# Candidates among crystals with the rock-salt structure for a wanted Debye temperature

I looked for a Debye temperature of 335.2 K, within 7.0 K, among 8 crystals with the rock-salt structure. Each candidate was calculated in turn, using r2SCAN in the unnamed code.

Below is what earlier calculations give for the volume per atom of each candidate.

| candidate | volume per atom (Å³) |
|---|---|
| LuS | 19.3 |
| SiSn | 22.2 |
| LaN | 18.7 |
| ZnO | 9.7 |
| LaSb | 35.3 |
| LaBi | 36.9 |
| LaAs | 29.8 |
| GeTe | 26.7 |

I chose by volume per atom. In earlier results for crystals with the rock-salt structure, crystals with a larger volume per atom mostly have a lower Debye temperature. I started with LaSb, which gave 233.0 K. Too low. Next was SiSn, with a smaller volume per atom of 22.2 Å³. The result was 268.3 K. That falls short. A crystal with a smaller volume per atom should help, so I ran LaN, whose volume per atom is 18.7 Å³. It gave 405.6 K. From the last two results, a linear estimate suggests a volume per atom of about 20.5 Å³. So I ran LuS, whose volume per atom of 19.3 Å³ is closest. That gave 298.2 K. The search came up empty after four runs. For a target of 335.2 K, the results and the search rule say the volume per atom should lie between 18.7 Å³ and 19.3 Å³. No untried candidate does. LuS was the closest, at 298.2 K.